Al2GaBN4 (I-42m): setting the mean nearest-neighbour distance by biaxial strain in the (100) plane

At which biaxial strain in the (100) plane does the mean nearest-neighbour distance of Al2GaBN4 (I-42m) reach 1.722 Å, within 0.001 Å? Calculations with PBEsol in Quantum ESPRESSO 7.5 answer this. At settings other than -0.8, 0, +0.8 and +1.6 %, no runs can be done.

The search begins at +0.8 %, with a result of 1.726 Å.

The value so far is too high. Since stretching a crystal usually moves its atoms apart, the next run moves to -0.8 %, which gives 1.716 Å.

From the last two results, a straight line suggests roughly +0.16 %. The nearest choice is 0 %, which gives 1.722 Å.

This falls within the tolerance, so the search for 1.722 Å ends with three runs.

All runs described above are listed below in the order in which they were made.

| strain (%) | mean nearest-neighbour distance (Å) |
|---|---|
| 0.8 | 1.726 |
| -0.8 | 1.716 |
| 0 | 1.722 |